# Finding the pressure that gives Ge5Te3Se2 (R-3m) a chosen density

Here we look for the pressure at which the density of Ge5Te3Se2 (R-3m) equals 6.13 g/cm³, within 0.01 g/cm³, based on TPSS calculations in VASP. Runs are available only at the following settings: 0, 0.5, 1, 1.5 and 2 GPa.

At 0 GPa, the starting point, the result is 5.97 g/cm³. Going to 0.5 GPa is the natural next step, because the value is too low and pressure raises the density. The run at 0.5 GPa gives 6.03 g/cm³. From a straight line through the two latest results, the target should be reached at roughly 1.33 GPa. At 1.5 GPa, the nearest setting available, the result is 6.13 g/cm³. This is close enough to 6.13 g/cm³, so no further runs are needed.

Each run described above appears in the table below, in the order in which it was carried out.

| pressure (GPa) | density (g/cm³) |
|---|---|
| 0 | 5.97 |
| 0.5 | 6.03 |
| 1.5 | 6.13 |